We have been working through 11 crystals that contain carbon to find one with a density of 6.49 g/cm³, within 0.30 g/cm³, by calculating the density of each candidate in turn with LDA in VASP.

The table below gives the mean atomic mass of each candidate, which was known before the search began.

| candidate | mean atomic mass (u) |
|---|---|
| Rb2PdC2 (P-3m1) | 60 |
| HfC (NiAs type) | 95 |
| SiC (Cmc2_1) | 20 |
| Mo2C (rutile) | 68 |
| LiC (Immm) | 9 |
| V2AlC (P6_3/mmc) | 35 |
| La2C3 (I-43d) | 63 |
| Mo2C (P-3m1) | 68 |
| Ti3AlC (Pm-3m) | 37 |
| LuC2 (Immm) | 66 |
| Be2C (antifluorite) | 10 |

Earlier results for crystals that contain carbon show that those with a higher mean atomic mass mostly also have a higher density, and this was used to guide the choice of candidates.

We began with SiC and obtained a density of 3.28 g/cm³. With the value below the target, we moved to Ti3AlC, whose mean atomic mass of 37 u is higher, and found 4.37 g/cm³. This is too low, so we turned next to a crystal with a higher mean atomic mass, namely Rb2PdC2, whose mean atomic mass is 60 u. It gave 4.11 g/cm³. Contrary to the trend we had relied on, Rb2PdC2 moved the result away from the target, which tells us that more than the mean atomic mass is at work. We went on with the search. As that fell short of the target, Mo2C (rutile) followed, a crystal with a higher mean atomic mass (68 u), and it gave 9.15 g/cm³. From a linear estimate based on the last two results we expected the target near a mean atomic mass of 64 u, so we took La2C3, the closest remaining candidate at 63 u, and obtained 6.47 g/cm³. That matches the target of 6.49 g/cm³, and the search was complete.